## A crystal with the target transverse speed of sound among crystals of space group P-6m2

I looked for a crystal among 8 crystals of space group P-6m2 with a transverse speed of sound of 1.901 km/s, within 0.040 km/s, calculating the transverse speed of sound for one candidate at a time with MACE-MPA-0 in MACE 0.3.16.

Earlier calculations provide the mean nearest-neighbour distance for each candidate, as listed in the following table.

| candidate | mean nearest-neighbour distance (Å) |
|---|---|
| LuGaGe | 2.64 |
| La2GaNi8Cu | 2.53 |
| CoNiPd | 2.46 |
| InCu6Sn | 2.64 |
| Sc2GaInS6 | 2.51 |
| Nb2VCN2 | 2.17 |
| Co3Pd | 2.49 |
| Y2Te2O | 2.74 |

To choose among the candidates, I relied on earlier results for crystals of space group P-6m2: in these, the transverse speed of sound is mostly lower where the mean nearest-neighbour distance is larger.

For the first candidate, Y2Te2O, the calculation gives 1.077 km/s. Because this is too low, I picked La2GaNi8Cu next, with a smaller mean nearest-neighbour distance (2.53 Å). The calculation yields 2.566 km/s. To bring the result down, I turned to LuGaGe, which has a larger mean nearest-neighbour distance of 2.64 Å. Its result is 1.897 km/s. The search therefore ends here, with this crystal as the one sought.